Among 11 crystals of space group I4/mmm, a crystal with a formation energy of -0.860 eV/atom, within 0.100 eV/atom, is sought. Each candidate is calculated in turn with r2SCAN using VASP. Values of mean nearest-neighbour distance for all candidates are available from previous calculations:

| candidate | mean nearest-neighbour distance (Å) |
|---|---|
| GeO2 | 1.72 |
| Li6VBr4Cl4 | 2.57 |
| BaZn2As2 | 2.74 |
| SrSnBi2 | 3.45 |
| Ni4Ru5 | 2.58 |
| Al2Ni | 2.54 |
| CaCu2Sn2 | 2.75 |
| LuYCl2F4 | 2.25 |
| Al2Pb | 2.93 |
| CaO2 | 1.82 |
| Y2GeO4 | 2.04 |

As a guide, earlier data on crystals of space group I4/mmm show that the formation energy is mostly higher for those whose mean nearest-neighbour distance is larger. For Li6VBr4Cl4, the first candidate, the formation energy comes out as -1.873 eV/atom. This is below the target, so the next candidate has a larger mean nearest-neighbour distance: Al2Pb, with a mean nearest-neighbour distance of 2.93 Å. It gives 0.285 eV/atom. A straight line through the last two results puts the target at a mean nearest-neighbour distance of about 2.74 Å. Of the remaining candidates, BaZn2As2 comes nearest (2.74 Å) and gives -0.814 eV/atom. The result agrees with the target of -0.860 eV/atom within the tolerance. The search ends with this crystal.